# Biaxial strain in the (0001) plane as a route to a target mean nearest-neighbour distance in MgZnO2 (R-3m)

Task: find the biaxial strain in the (0001) plane that gives MgZnO2 (R-3m) a mean nearest-neighbour distance of 2.076 Å, within 0.002 Å. The answer comes from r2SCAN calculations done in VASP. Only -4.5, -3, -1.5 and 0 % are possible as settings for the runs.

The first run, at 0 %, gives 2.107 Å. So far the result is too high. It is known that stretching a crystal usually moves its atoms apart. This points to -1.5 % as the next setting, which gives 2.091 Å. Drawing a straight line through the last two results puts the target near -2.9 %. The next run is at -3 %, the nearest setting available, and gives 2.076 Å. This result is close enough to the target, so no further run is needed.

The following table gives each run in sequence, from first to last.

```
strain (%),mean nearest-neighbour distance (Å)
0,2.107
-1.5,2.091
-3,2.076
```